This page records a search among 14 crystals of space group P3m1 that contain silicon for a density of states near the Fermi level of 0.342 states/eV per atom (tolerance 0.030 states/eV per atom). Calculations were done one by one with LDA in GPAW 26.7.0.

The volume per atom of each candidate is already known from earlier calculations, and I list it in the table below.

| candidate | volume per atom (Å³) |
|---|---|
| TaSi3Ge2C2 | 14.3 |
| Ni2AuPtSi2 | 13.5 |
| NiPdRuSi6 | 14.3 |
| SnGeSiC | 16.6 |
| Si3Sn2Pb3 | 29.7 |
| TaSi3C4 | 11.1 |
| Si5C | 16.3 |
| Si3Sn2C3 | 14.8 |
| Si3Ge4Sn | 22.5 |
| Si2GeSnC2 | 15.0 |
| VMoSiC | 11.5 |
| SiGe2Sn | 24.3 |
| Co2NiSi2 | 11.3 |
| SiGe6Sn | 23.2 |

Earlier results for crystals of space group P3m1 that contain silicon show that those with a larger volume per atom mostly have a lower density of states near the Fermi level. I used this to guide the choice.

I began with NiPdRuSi6 and got 0.253 states/eV per atom. Below the target, so I went to a smaller volume per atom. VMoSiC (11.5 Å³) gives 0.754 states/eV per atom. Linear estimate: volume per atom of about 13.8 Å³. Nearest candidate left: Ni2AuPtSi2 (13.5 Å³), result 0.361 states/eV per atom. That is close enough to 0.342 states/eV per atom, so the search ends with this crystal.